For Pb2SO5 (C2/m), the mean nearest-neighbour distance depends on the share of Pb replaced by Ba. The aim is a mean nearest-neighbour distance of 1.8123 Å, within 0.0005 Å. We calculate it with PBE in VASP. The choice of setting is limited. A run can be made at 0, 25, 50, 75 and 100 % only.

At 75 %, the starting point, the value is 1.8177 Å. The result lies too high. A single run cannot tell us the direction. A second run at 25 % gives 1.8109 Å. The target lies between the results at 25 % and 75 %. The next run is therefore at 50 %, between the two. It gives 1.8135 Å. No available setting meets the target. The results for 25 % and 50 % enclose 1.8123 Å, yet both fall outside the tolerance. Of these, 50 % comes nearest, with 1.8135 Å. Linear interpolation places the target at about 38 %.